At what biaxial strain in the (0001) plane does the density of Li2NbOsO6 (R3) reach 6.24 g/cm³, within 0.01 g/cm³? To be settled by SevenNet-0 calculations in SevenNet 0.13.0. We are restricted to -2.4, -1.6, -0.8 and 0 %. Any other setting cannot be run.

First run at -1.6 %: 6.20 g/cm³.
-2.4 % next, because the value is too low and stretching a crystal usually lowers its density. Result: 6.26 g/cm³.
Result: no setting found. -2.4 % and -1.6 % bracket the target of 6.24 g/cm³ but both miss it by more than the tolerance, and no setting lies between them. Best is -2.4 % (6.26 g/cm³). Linear estimate for the target: about -2.13 %.